Search over the biaxial strain in the (100) plane for a target density of ZnCu2GeSe4 (I-42m)

For ZnCu2GeSe4 (I-42m), the biaxial strain in the (100) plane giving a density of 5.46 g/cm³ (within 0.01 g/cm³) is determined by a series of CAM-B3LYP runs in the unnamed code. Calculations are available for -1, 0, +1 and +2 % only.

A first run at 0 % gives 5.40 g/cm³. It is known that stretching a crystal usually lowers its density. As the current value is too low, −1 % is run next and gives 5.45 g/cm³. With this, the tolerance is satisfied. In total, two runs were made.